The question was at which biaxial strain in the (11-20) plane the density of Mg5HgSe2S4 (P3m1) would be 3.591 g/cm³, with a tolerance of 0.008 g/cm³. It was answered by runs with PBEsol in VASP. Calculations could be carried out only at -4.5, -3, -1.5 and 0 %.

The run at 0 % came first and gave 3.483 g/cm³.
The result up to this point was too low. Because stretching a crystal usually lowers its density, the setting was changed to -1.5 %. This gave 3.528 g/cm³.
The straight line through the two most recent results crossed the target near -3.6 %. At -3 %, the nearest available setting, the result was 3.571 g/cm³.
The change was in the right direction but too small. A run further along, at -4.5 %, gave 3.613 g/cm³.
Neither -4.5 % nor -3 % gave a result within the tolerance, although the two settings were neighbours and their results enclosed the target of 3.591 g/cm³. Of the two, -3 % was closer, with 3.571 g/cm³. The target would have been reached at about -3.7 % on a straight line between them.